Searching crystals of space group Cm that contain phosphorus for a target Debye temperature

Among 11 crystals of space group Cm that contain phosphorus, we search for one whose Debye temperature is 234.92 K within 9.00 K. The candidates are calculated one by one with PET-OMat-S, using UPET.

From earlier calculations, the volume per atom of each candidate is already known. The values are listed below.

\begin{tabular}{lr}
\hline
candidate & volume per atom (Å³) \\
\hline
TaNb5As3P3 & 16.968 \\
TiAlIn4As5P & 27.241 \\
In4SbAsP2 & 29.644 \\
Al4AsP3 & 21.502 \\
In2CdSnAsP3 & 27.113 \\
AlGa3SbAs2P & 24.500 \\
Al2In3As4P & 26.324 \\
WMoAs2P2 & 15.972 \\
Ga4SbAsP2 & 23.682 \\
Al2Ga3Sb3AsP & 26.677 \\
Ga4SbAs2P & 24.531 \\
\hline
\end{tabular}

In crystals of space group Cm that contain phosphorus, as earlier results show, the Debye temperature mostly decreases as the volume per atom becomes larger. This served as our guide in the search.

We start with WMoAs2P2, which gives 451.05 K. To bring the value down, we take Al2Ga3Sb3AsP, which has a larger volume per atom (26.677 Å³). This gives 296.99 K. The result is above the target. We therefore pick In4SbAsP2, whose volume per atom is larger at 29.644 Å³, and obtain 239.16 K. This crystal is the one the search was after. Finding it took three runs in total.